**Searching crystals that contain vanadium for a chosen formation energy**

Among 10 crystals that contain vanadium, one with a formation energy of -0.651 eV/atom, within 0.030 eV/atom, is wanted. The calculations are done with r2SCAN in VASP, candidate by candidate.

The table below collects the mean nearest-neighbour distance of the candidates, taken from earlier calculations.

```
candidate	structure	mean nearest-neighbour distance (Å)
V4Pd5Pt3	C2	2.6608
Nb2VWO8	Cmm2	1.9677
TiVC	P3m1	2.0601
HfV3C4	Pm-3m	2.1465
VIrRuGe	P4mm	2.5914
VGe2B	P3m1	2.2008
V2Al	I4/mmm	2.5658
VWPC	R3m	2.1833
V3Ga	Cmmm	2.5699
VWN2	Pmm2	2.1167
```

Among crystals that contain vanadium, earlier results suggest that the formation energy is mostly higher when the mean nearest-neighbour distance is larger. The search makes use of this trend.

The search starts with V2Al, which gives -0.228 eV/atom. Too high. The next choice is VWPC, with a smaller mean nearest-neighbour distance of 2.1833 Å, and it yields -0.333 eV/atom. That is too high. Moving to a smaller mean nearest-neighbour distance, we take TiVC, whose mean nearest-neighbour distance is 2.0601 Å. Its result is -0.635 eV/atom. With a result this close to -0.651 eV/atom, this crystal is the answer, found after three runs.